Here the question is which of 11 films that contain antimony reaches an ionisation energy of 6.7 eV, within 0.1 eV. We answer it by calculating one candidate after another with PBEsol in VASP. Earlier calculations give the band gap of each candidate, as the table below lists.

| candidate | crystal structure | film | band gap (eV) |
|---|---|---|---|
| CaCd2Sb2(10-11) | – | 7 Å, Ca at the surface | 0.652 |
| CdSb(001) | Pbca | 17.1 Å | 0.395 |
| SrSb2O6(10-11) | P-31m | 7.0 Å | 2.232 |
| CaZnCdSb2(11-20) | P3m1 | 9.1 Å | 0.702 |
| Ga2InSb3(11-20) | P3m1 | 6.6 Å | 0.000 |
| Ga3In2Sb5(11-20) | R3m | 4.4 Å | 0.987 |
| CaSb2O6(11-20) | P-31m | 7.9 Å | 1.683 |
| CaAlCuSb2(11-20) | P3m1 | 4.4 Å | 1.215 |
| In2SbP(11-20) | R3m | 8.8 Å | 0.912 |
| Al5Sb2P3(100) | I-4m2 | 4.1 Å | 1.132 |
| In2SbAs(11-20) | R3m | 11.1 Å | 0.440 |

The search draws on a trend among films that contain antimony: in earlier results, those with a larger band gap mostly show a higher ionisation energy. First in line is Ga2InSb3(11-20), with a calculated ionisation energy of 4.6 eV. That is too low, so the next candidate has a larger band gap: CaAlCuSb2(11-20), at 1.215 eV. It gives 4.6 eV. The result falls short of the target. We turn to a crystal with a larger band gap, SrSb2O6(10-11) with 2.232 eV, and obtain 6.7 eV. The search ends with SrSb2O6(10-11), whose value of 6.7 eV meets the target after three runs.